## Finding the pressure at which InTlSeS (P4/mmm) reaches a target lattice parameter a

Here the pressure is varied until the lattice parameter a of InTlSeS (P4/mmm) comes to 4.0700 Å, allowing 0.0020 Å either way. Each run is a PBEsol calculation in SIESTA. Of all the settings one might want, only 0, 0.5, 1 and 2 GPa can actually be computed.

At 0 GPa the result is 4.1155 Å.

So far the result is too high, and because pressure usually shortens the lattice parameters, the search moves to 0.5 GPa. That run gives 4.1039 Å.

The linear estimate from the last two runs is about 1.96 GPa. The nearest setting I can use is 2 GPa, and it gives 4.0699 Å.

That falls within the tolerance around the target, which ends the search.

To keep track, this table collects each run mentioned above in chronological order.

```
pressure (GPa)	a (Å)
0	4.1155
0.5	4.1039
2	4.0699
```